## Setting the volume per atom of Mo (bcc) with the biaxial strain in the (001) plane: a worked example

Our task concerns Mo (bcc). We look for the biaxial strain in the (001) plane at which its volume per atom is 15.50 Å³, within 0.03 Å³. The calculations use PBEsol and run in the unnamed code. Keep in mind that only a few settings are available. They are -1.6, -0.8, 0, +0.8 and +1.6 %.

Let us start with 0 %. The result is 15.32 Å³. The current value is too low. Here the physics helps, since stretching a crystal usually gives it more volume. The next setting is therefore +1.6 %. It gives 15.65 Å³. From the last two runs, a linear estimate gives about +0.87 %. The nearest available setting is +0.8 %. It yields 15.49 Å³. This value lies within the tolerance. The search ends after three runs.